## Screening crystals that contain gallium for a target formation energy

In this exercise we look among 11 crystals that contain gallium for one with a formation energy of -0.48 eV/atom, within 0.02 eV/atom. The formation energy is calculated for one candidate at a time with PET-OMat-S in UPET. The following table shows the known mean atomic mass of all candidates.

\begin{tabular}{lrr}
\hline
candidate & structure & mean atomic mass (u) \\
\hline
Al2GaInN4 & P-4m2 & 36.8 \\
SrAlGa & P-6m2 & 61.4 \\
Ga4In4BiSb3As4 & R3m & 100.8 \\
La2Ga5In5Co & I-4m2 & 96.9 \\
AlGa6Sb7 & Cm & 92.7 \\
AlGa3As2P2 & P3m1 & 56.0 \\
AlGaIn2Se4 & I222 & 80.3 \\
AlGa3Sb3P & R3m & 79.1 \\
AlGa2P3 & I-4m2 & 43.2 \\
GaInBP3 & P3m1 & 48.0 \\
YAl2Ga4SbN8 & I-4m2 & 41.0 \\
\hline
\end{tabular}

Since earlier results for crystals that contain gallium show that those with a higher mean atomic mass mostly have a higher formation energy, we let the mean atomic mass guide our choice.

We start with AlGa3As2P2, whose formation energy comes out as -0.41 eV/atom. Since we are above the target, the next candidate should have a lower mean atomic mass. We choose GaInBP3, whose mean atomic mass is 48.0 u, and get -0.03 eV/atom. Against our expectation, the result for GaInBP3 moved away from the target, a reminder that the mean atomic mass is only a rough guide. The search continues. Since we are above the target, the next candidate should have a lower mean atomic mass. We choose Al2GaInN4, whose mean atomic mass is 36.8 u, and get -0.80 eV/atom. A straight line through the last two results puts the target at a mean atomic mass of about 41.5 u. Of the candidates left, YAl2Ga4SbN8 is closest, at 41.0 u. It gives -0.54 eV/atom. From the last two results, a linear estimate gives a mean atomic mass of roughly 42.0 u. Among the candidates left, AlGa2P3 is nearest with 43.2 u. The result is -0.49 eV/atom. This is the crystal we wanted, found after five runs.